The task in this entry is to find the share of F replaced by H at which the median optical transition energy of CaF2 (fluorite) comes to 5.58 eV, with a tolerance of 0.30 eV. I use LDA in Elk. Before these calculations I relaxed the crystal structures with a different method, HSE06. For this question I am restricted to runs at 0, 37.5, 50 and 87.5 %.

Beginning with 37.5 %, I get 9.10 eV. The value is above the target. A single run does not tell me the direction, so I try 50 % next and get 8.17 eV. From the last two runs, a straight line points to about 85 %. At 87.5 %, the nearest available setting, the result is 5.62 eV. With this value inside the tolerance, the search is complete after three runs.